## Selecting from crystals of space group I-4 that contain selenium by band gap

Task: find which of 11 crystals of space group I-4 that contain selenium had a band gap of 0.789 eV, within 0.060 eV. The band gap was calculated with PBEsol in GPAW 26.7.0, one candidate at a time. Listed below is the mean atomic mass of each candidate, known in advance.

```
candidate    mean atomic mass (u)
AlAg2BSe4                   71.18
Ga4SeC2S                    51.74
AlGaAg2Se4                  78.54
CaGa2Se4                    70.77
MgAg2SnSe4                  84.33
CdCuAgGeSe4                 84.04
CdCuAgSnSe4                 89.80
MgZnSnSe4                   74.90
CdCuAgSiSe4                 78.47
CdHgSnSe4                  106.80
TiZnCdSe4                   77.36
```

Previous results for crystals of space group I-4 that contain selenium had shown that the band gap was mostly smaller where the mean atomic mass was higher. This was used to pick candidates. The search began with CdCuAgSnSe4. Result: 0.000 eV. Result too low. Moved to a lower mean atomic mass with MgZnSnSe4 (74.90 u): 1.195 eV. The last two results, joined by a straight line, placed the target near a mean atomic mass of 79.96 u. The nearest candidate left, AlGaAg2Se4 at 78.54 u, was run next and gave 0.646 eV. Linear estimate from the last two results: target at a mean atomic mass of about 77.59 u. Closest remaining candidate was TiZnCdSe4 (77.36 u). Result: 0.767 eV. The value fell within the tolerance, so the search ended with this crystal.